A search through point defects in crystals that contain boron for a given maximum gap near the Fermi level

One of 9 point defects in crystals that contain boron is wanted with a maximum gap near the Fermi level of 0.411 eV, within 0.100 eV. Candidates are calculated one at a time with r2SCAN+D3(BJ), using the unnamed plane-wave code. The table below gathers the change in volume per atom of each candidate, taken from earlier calculations.

```
candidate	crystal structure	defect	change in volume (%)
BaGeB2O6	R-3	7.14% Al	1.11
SiB3	Imma	Se-doped, cell of 64 atoms	0.99
InB2N3	P3m1	Sn-doped, cell of 48 atoms	-0.05
AlB2PN2	Cm	12.5% O	-3.81
Al3B2AsP4	R3m	O-doped, cell of 40 atoms	0.58
CuBS2	I-42d	Zn-doped, cell of 40 atoms	0.49
GaB5As6	Cm	Se-doped, cell of 36 atoms	0.36
AgBC4N4	P-43m	As-doped, cell of 40 atoms	2.95
BP	wurtzite	Zn-doped, cell of 72 atoms	1.52
```

In earlier calculations on point defects in crystals that contain boron, a larger change in volume per atom has mostly been accompanied by a larger maximum gap near the Fermi level, which gives the search a sensible direction.

1. First in line is Zn-doped CuBS2, with a calculated maximum gap near the Fermi level of 1.813 eV.
2. The value lies above the target. A smaller change in volume per atom is needed, and Sn-doped InB2N3, with -0.05 %, gives 0.277 eV.
3. A straight line through the last two results puts the target at a change in volume per atom of about 0.00 %. Of the crystals left, Se-doped GaB5As6 comes closest with 0.36 %, and it gives 0.448 eV.

The result sits close enough to the target to settle the matter, and the search ends with this crystal after three runs.